# Progress on adjusting pressure to bring the density of AlGa2N3 (P3m1) to a target value

We want to find the pressure at which the density of AlGa2N3 (P3m1) comes to 5.229 g/cm³, to within 0.020 g/cm³, using PET-OMat-S calculations in UPET 0.3.1. Only the settings 0, 3, 6, 9 and 12 GPa are available for runs.

At 9 GPa, the starting point, the result is 5.314 g/cm³. Our current value was too high. Physics helps here: pressure raises the density. That fixes the side of the next setting, 3 GPa, and the run there gave 5.157 g/cm³. The last two runs define a straight line that crosses the target at about 5.8 GPa. At 6 GPa, the closest setting we can use, the result is 5.238 g/cm³. The value is within the tolerance, and we stopped the search at this point, after three runs in total.